This workflow looks for the biaxial strain in the (0001) plane that brings the band gap of GaInO3 (R3c) to 1.809 eV, allowing a deviation of 0.030 eV, and answers the question with PBEsol calculations in VASP 6.6.1. Calculations are limited to a fixed set of settings, namely -3, -1.5, 0, +1.5 and +3 %.

A first calculation at -3 % yields 1.914 eV.
With the starting setting at the edge of what is available and its result above the target, the search can only proceed in one direction. It moves to 0 %, where the calculation returns 1.674 eV.
A linear estimate based on the last two runs gives about -1.7 %, and the run at the nearest available setting, -1.5 %, results in 1.818 eV.
With this, the target of 1.809 eV is met within the tolerance, and no further runs are needed.

Taken together, the runs described in this section are summarised below in the order in which they were made.

```
strain (%)  band gap (eV)
-3                  1.914
0                   1.674
-1.5                1.818
```